This entry records a search for the share of N replaced by C at which ScN (rock salt) has a density of states near the Fermi level of 0.25 states/eV per atom, to within 0.02 states/eV per atom. All runs use PBE in VASP. It should be recorded that runs were possible at 25, 50, 75 and 100 % and at no other settings.

At 100 %, the result was 0.73 states/eV per atom. Because the first run was made at the extreme setting and its result was too high, the search can proceed in one direction only. The run at 75 % followed and gave 0.60 states/eV per atom. According to a linear estimate based on the last two runs, the target lies at about 8 %. The nearest possible setting is 25 %, and it gave 0.25 states/eV per atom. The result agrees with the target of 0.25 states/eV per atom within the tolerance, so no further runs are needed. The search took three runs.